The question here is at which biaxial strain in the (001) plane the maximum zone-centre phonon frequency without LO shift of Si3C (P-4m2) reaches 640 cm⁻¹, within 2 cm⁻¹. We answer it with LDA calculations in CP2K 2026.2. Runs can be done at 0, +1.2, +2.4 and +3.6 %, but not at any setting in between or beyond.

Our starting point is +2.4 %, which gives 612 cm⁻¹. Since the result is too low and the direction is not yet known, we make a second run at +3.6 %. The result is 598 cm⁻¹. Drawing a straight line through the last two points puts the target near 0.0 %, so we run at 0 %, the closest setting available, and get 640 cm⁻¹. This lies within the tolerance, and we stop here after three runs.